**Tuning the mean nearest-neighbour distance of GaP (zinc blende) through the pressure**

To find the pressure at which GaP (zinc blende) has a mean nearest-neighbour distance of 2.3695 Å, within 0.0006 Å, a series of MS2 calculations was run in GPAW. Only the settings 0, 0.5, 1 and 1.5 GPa were available for the runs.

We start at 0 GPa, where the calculation yields 2.3784 Å.

At this point the result is too high. It is known that pressure usually brings the atoms closer together. This points the search toward 0.5 GPa, where the value is 2.3740 Å.

From the last two runs, a linear estimate puts the target at about 1.01 GPa. The closest setting available is 1 GPa, and there the result is 2.3698 Å.

The value is close enough to the target, and the search ends after three runs.